Aim of this experiment: find the share of Ge replaced by Si that brings the volume per atom of Ti2TaPd3Ge3 (Amm2) to 14.8 Å³ (tolerance 0.1 Å³). Method: PBEsol, as implemented in VASP. In this protocol, the allowed settings are fixed to 0, 33.3, 66.7 and 100 %. Intermediate settings cannot be run.

At 33.3 %, the first calculation gives 15.1 Å³.

This is too high, and one point alone does not tell us which way to move. The second run, at 66.7 %, gives 14.8 Å³. That is close enough to the target, and no further run is needed.